**The minimum direct gap of Ge3N4 (P6_3/m) as a function of biaxial strain in the (0001) plane**

The question considered here is the biaxial strain in the (0001) plane at which Ge3N4 (P6_3/m) attains a minimum direct gap of 3.238 eV, with a tolerance of 0.020 eV. Calculations with HSE06@PBE, carried out in GPAW, are used to answer it. All calculations used structures that had previously been relaxed with PBE. Calculations are available only at -1, -0.5, 0, +0.5 and +1 %.

A first calculation at +0.5 % yields 3.018 eV.

The value lies below the target, but with only one point the direction in which to proceed is undetermined. A run at 0 % gives 3.138 eV.

A straight line through the two most recent results suggests the target near −0.42 %. The closest available setting is at −0.5 %, and there the value is 3.249 eV.

The run at −0.5 %, giving 3.249 eV, satisfies the target. The search is complete after three runs.